## Finding the right pressure for a chosen volume per atom in GaB3P2N2 (Amm2)

At which pressure does the volume per atom of GaB3P2N2 (Amm2) reach 10.242 Å³, within 0.010 Å³? Calculations with PBEsol in VASP can answer this. Runs were possible at a fixed set of settings only. These were 0, 1.5, 3 and 4.5 GPa.

We start at 0 GPa. The result is 10.338 Å³. The search tries 1.5 GPa next and gets 10.247 Å³. The reason for this choice is simple. The value was too high, and pressure lowers the volume per atom. The value is within the tolerance. No further runs are needed.